Pressure as a control parameter for the mean nearest-neighbour distance of CuO (rock salt)

For CuO (rock salt), the pressure is sought at which the mean nearest-neighbour distance comes to 2.0774 Å, with a tolerance of 0.0020 Å. Each run is a PET-MAD-S 1.6 calculation in UPET 0.3.1. Calculations are available only at 0, 4, 8, 12 and 16 GPa.

The search starts at 12 GPa, where the result is 2.0553 Å.

So far the value is too low. It is known that pressure usually brings the atoms closer together. The next run accordingly used 4 GPa and obtained 2.0779 Å.

The search ends at 4 GPa with a value of 2.0779 Å, which lies within the tolerance.

The runs, interpolated, suggest that exactly 2.0774 Å corresponds to about 4.18 GPa.